Among 12 crystals of two elements, a crystal with a band gap of 3.37 eV is sought, within a tolerance of 0.20 eV. Each candidate is calculated in turn, with B3LYP in the unnamed plane-wave code. Structural relaxation was carried out separately, with PBEsol, before the present calculations.

The following table gives the known mean atomic mass of each candidate.

```
candidate  structure  mean atomic mass (u)
Ge3N4          I-43d                  39.1
PbSe       rock salt                 143.1
ZnS              R3m                  48.7
TiO2            Pnma                  26.6
SnO2        I4_1/amd                  50.2
ZnS         wurtzite                  48.7
PbS        rock salt                 119.6
TiO2        I4_1/amd                  26.6
SiO2           I-42d                  20.0
ZrO2            Pnma                  41.1
SnO2           I-42d                  50.2
GeO2           I-42d                  34.9
```

Previous results for crystals of two elements point to an opposing tendency, namely that a higher mean atomic mass mostly accompanies a smaller band gap. This informs the choice.

1. Starting with GeO2, the result was 5.63 eV.
2. The value lies above the target. The next calculation was for SnO2 (I4_1/amd), which has a higher mean atomic mass (50.2 u), and the result was 3.49 eV.

The result matches the target of 3.37 eV, so this is the crystal that was looked for. The search took two runs.